## Data for films with (100) faces: locating a given ionisation energy

Calculations with PBEsol in GPAW are used to find, among 15 films with (100) faces, one whose ionisation energy is 3.931 eV within 0.100 eV. Candidates are taken one at a time.

The following table lists the band gap of the candidates, drawn from calculations carried out earlier.

| candidate | crystal structure | film | band gap (eV) |
|---|---|---|---|
| BaSeO3(100) | P2_1/m | 8.9 Å | 3.952 |
| GeO2(100) | P4_2/mnm | 11.1 Å | 1.976 |
| Al4GaAs5(100) | I-4 | 13.5 Å | 0.560 |
| NbNO(100) | I4_1md | 7.8 Å | 1.434 |
| HfTiO4(100) | C2/m | 10.0 Å | 2.010 |
| TlS(100) | I4/mcm | 11.5 Å | 0.864 |
| CsTlP2S6(100) | Imm2 | 7.1 Å | 1.751 |
| Ga3Sb2As(100) | I-4m2 | 8.4 Å | 0.449 |
| Pb4TeSe2S(100) | C2/m | 21.3 Å | 0.493 |
| SnSiO4(100) | I-4 | 10.5 Å | 2.571 |
| ZnCdO2(100) | Pmn2_1 | 5.1 Å | 1.014 |
| GaInS2(100) | Pmn2_1 | 3.8 Å | 1.126 |
| LiSbTe2(100) | P-42_1m | 14.6 Å | 0.501 |
| ZrSiO4(100) | I-4m2 | 7.4 Å | 3.197 |
| SnPb3Te2Se2(100) | C2/m | 14.4 Å | 0.294 |

Among films with (100) faces, a larger band gap has mostly gone with a higher ionisation energy in earlier results, and the choice of candidates is guided by this.

The search starts with ZnCdO2(100), which gives 5.806 eV. The value is too high. A crystal with a smaller band gap is taken next, SnPb3Te2Se2(100) (0.294 eV), and gives 3.984 eV. The crystal sought has therefore been found, after two runs.